At which pressure does the density of ZnBeGe2N4 (I-4) reach 5.684 g/cm³, within 0.006 g/cm³? We answered this with calculations using PBEsol in VASP 6.6.1. The available runs are restricted to 0, 1.5, 3 and 4.5 GPa, and intermediate settings were not computed.

A first calculation at 0 GPa yields 5.597 g/cm³. It is known that pressure raises the density. As the value so far is too low, the search turned to 3 GPa, where the result was 5.683 g/cm³. With 5.683 g/cm³ at 3 GPa, the target of 5.684 g/cm³ is met, and the search ends after two runs.